## Pressure needed to reach a target minimum direct gap for ZnSnO2 (P4mm)

For ZnSnO2 (P4mm), runs with r2SCAN+rVV10 in the unnamed plane-wave code search for the pressure that brings the minimum direct gap to 1.909 eV, within 0.020 eV. Sampling is restricted to 0, 1.5, 3, 4.5 and 6 GPa, with nothing in between.

The search begins at 0 GPa, with a result of 2.179 eV. Too high: that was the outcome of the first run, made at the end of the available range. With the search now confined to one side, 1.5 GPa is tried next and gives 2.018 eV. Following a straight line through the last two runs leads to about 2.5 GPa. At 3 GPa, nearest to that, the result is 1.917 eV. This falls within the tolerance, so the search for 1.909 eV ends with three runs.